For BaF2 (fluorite), the pressure is sought at which the volume per atom equals 16.97 Å³ to within 0.10 Å³. The calculations employ LDA and were run in ABINIT. Calculations can be carried out only at the following settings: 0, 4, 8 and 12 GPa.

The initial run was made at 0 GPa and produced 18.55 Å³.
Because pressure lowers the volume per atom, a value that is too high indicates which side of the range to pursue. The run at 4 GPa was chosen on that basis and yields 17.65 Å³.
A linear estimate from the last two results places the target at about 7.0 GPa. The run was made at 8 GPa, the closest setting available, and yielded 16.95 Å³.
The tolerance is met, and the search is accordingly closed.